At which biaxial strain in the (001) plane does the minimum direct gap of LiGeBO4 (I-4) reach 5.229 eV, within 0.010 eV? Calculations with PBE in GPAW answer this. Structural relaxation had been done earlier, with PBEsol. Only the settings -2.4, -1.2, 0, +1.2 and +2.4 % are available for runs.

The first run, at 0 %, gives 5.111 eV. With the result too low and only one point so far, a second run at +1.2 % is needed. It yields 5.040 eV. A straight line through the last two runs reaches the target at about -2.0 %. The nearest available setting is -2.4 %, which gives 5.235 eV. This is close enough to the target to fall within the tolerance, and the search finishes with three runs.